The question is at which pressure the lattice parameter c of Mg2ZnGe3S6 (P2/m) reaches 8.8293 Å, within 0.0200 Å. Calculations with CHGNet 0.3.0 in the chgnet package answer it. Calculations are available only at 0, 3, 6 and 9 GPa, so the answer must be chosen from these settings.

The first run, at 0 GPa, gives 9.2202 Å. The value so far is too high. Since pressure usually shortens the lattice parameters, the next run uses 6 GPa, which gives 8.9220 Å. From a linear estimate based on the last two runs, the target should lie near 7.9 GPa. The run at 9 GPa, the nearest available setting, gives 8.8257 Å. The target of 8.8293 Å is thereby reached within the tolerance, after three runs in total.